## Screening crystals that contain zirconium by maximum zone-centre phonon frequency without LO shift

Which of 12 crystals that contain zirconium has a maximum zone-centre phonon frequency without LO shift of 181.0 cm⁻¹, within 20.0 cm⁻¹? We calculated the maximum zone-centre phonon frequency without LO shift one candidate at a time with PET-MAD-S 1.6 in UPET 0.3.1.

From earlier calculations, the candidates have the following values of volume per atom.

```
candidate      structure  volume per atom (Å³)
Zr2Nb2CN            P4mm                15.235
Zr2TaNbSi4          Pmmm                17.042
Zr3Si3N8              R3                11.707
ZrTi2N3           I4/mmm                10.560
Zr4GeBi7              Pm                25.814
ZrHf5N6            P-62m                11.598
Zr3Ge4Sn            P3m1                26.849
ZrV9               P-6m2                14.639
ZrHf2AsC             R3m                17.801
ZrRuTe      half-Heusler                20.811
Zr4HfC2N3             Cm                12.422
Zr3HfN4             C2/m                12.034
```

Since crystals that contain zirconium with a larger volume per atom have mostly shown a lower maximum zone-centre phonon frequency without LO shift in earlier results, the candidates are chosen with this in mind.

For ZrV9, the first candidate, the maximum zone-centre phonon frequency without LO shift is 309.5 cm⁻¹. This is too high, so we turned to a crystal with a larger volume per atom: ZrHf2AsC, whose volume per atom is 17.801 Å³, gives 499.4 cm⁻¹. The outcome for ZrHf2AsC runs against the rule of thumb, showing that the volume per atom does not account for everything. The search continued. Since the result is too high, we chose Zr4GeBi7, whose volume per atom is larger at 25.814 Å³, and obtained 191.1 cm⁻¹. That is close enough to the target, 181.0 cm⁻¹, and the search ends with this crystal after three runs.